# Screening crystals of four elements by minimum direct gap

Question: which of 13 crystals of four elements has a minimum direct gap of 1.8 eV, within 0.2 eV? The minimum direct gap is calculated with PBE in VASP, one candidate at a time.

Each candidate's volume per atom, as found in earlier calculations, is given in the table.

```
candidate             volume per atom (Å³)
BaSrSb4O12 (P2/m)                    15.78
Zn3Cd2Hg3S8 (P3m1)                   24.13
Cs2PtI3Cl3 (R3m)                     40.22
Cs2Mg3SeN2 (P6/mmm)                  33.59
ZnHgC2O6 (R-3)                       11.27
Cs2NaInF6 (Fm-3m)                    18.63
Li4H3ClO3 (P2_1/m)                   11.43
MgCu2SiS4 (Pmn2_1)                   19.07
LuYTa2O8 (P2)                        12.47
Ba4Ti5PbO15 (P4/mmm)                 13.00
InBSbP (R3m)                         22.35
Ba3CaNb2O9 (P-3m1)                   15.05
Sc2Hf2InN5 (R-3m)                    13.13
```

Since earlier results for crystals of four elements mostly pair a larger volume per atom with a smaller minimum direct gap, the search is guided by the volume per atom. For ZnHgC2O6, the first candidate, the minimum direct gap is 2.4 eV. The result is above the target. A larger volume per atom is needed, so Ba3CaNb2O9 (15.05 Å³) comes next and gives 2.9 eV. Ba3CaNb2O9 moved the result away from the target, against the rule of thumb. So volume per atom is not all that counts. The search continues. Since the value is too high, the next candidate has a larger volume per atom: InBSbP, with 22.35 Å³. Result: 0.5 eV. Drawing a straight line through the last two results gives a volume per atom of about 18.40 Å³. The closest remaining crystal is Cs2NaInF6, at 18.63 Å³, with 5.3 eV. A straight line through the last two results puts the target at a volume per atom of about 21.34 Å³. Of those left, MgCu2SiS4 (19.07 Å³) is nearest and gives 1.7 eV. With this result the target 1.8 eV is met, and this crystal is the answer.